The density of states near the Fermi level should be 0.842 states/eV per atom, within 0.030 states/eV per atom. Candidates: 16 crystals that contain ruthenium, calculated in turn with PBE in Quantum ESPRESSO. The crystal structures had been relaxed with PBEsol before these calculations. The mean atomic mass is already known for every candidate:

```json
[
  {"candidate": "NiPtRuSi6 (Imm2)", "mean atomic mass (u)": 58},
  {"candidate": "NbAlCoRu (P4mm)", "mean atomic mass (u)": 70},
  {"candidate": "AlRu (CsCl type)", "mean atomic mass (u)": 64},
  {"candidate": "KScRu2O6 (P4/mmm)", "mean atomic mass (u)": 38},
  {"candidate": "Ni2PtRuSi4 (Pm)", "mean atomic mass (u)": 66},
  {"candidate": "Co2Ir2Ru (I4/mmm)", "mean atomic mass (u)": 121},
  {"candidate": "HfTiRuN3 (Imm2)", "mean atomic mass (u)": 62},
  {"candidate": "NiRuW4 (R-3m)", "mean atomic mass (u)": 149},
  {"candidate": "CoRuWMo (Pmmm)", "mean atomic mass (u)": 110},
  {"candidate": "Al2NiRu (P4/mmm)", "mean atomic mass (u)": 53},
  {"candidate": "HfRuPb2O6 (I4mm)", "mean atomic mass (u)": 79},
  {"candidate": "TaAlNiRu (P4mm)", "mean atomic mass (u)": 92},
  {"candidate": "TaRuCN (P3m1)", "mean atomic mass (u)": 77},
  {"candidate": "AgRu3 (Cmmm)", "mean atomic mass (u)": 103},
  {"candidate": "PtRu5 (P-6m2)", "mean atomic mass (u)": 117},
  {"candidate": "Ti2Al3IrRu4 (P4mm)", "mean atomic mass (u)": 77}
]
```

Among crystals that contain ruthenium, a higher mean atomic mass has mostly gone with a higher density of states near the Fermi level in earlier results. The search uses this to pick candidates.

The first candidate is AgRu3. Its density of states near the Fermi level comes out as 1.353 states/eV per atom. Too high. NiPtRuSi6, whose mean atomic mass is 58 u, is lower in mean atomic mass and gives 0.246 states/eV per atom. From the last two results on a straight line, the target lies at about 82 u in mean atomic mass. The run on HfRuPb2O6 (79 u) gives 0.286 states/eV per atom. Too low, so a crystal with a higher mean atomic mass is next: TaAlNiRu (mean atomic mass 92 u). It gives 0.821 states/eV per atom. That is within the tolerance around the target of 0.842 states/eV per atom, so this crystal is the answer. The search took four runs.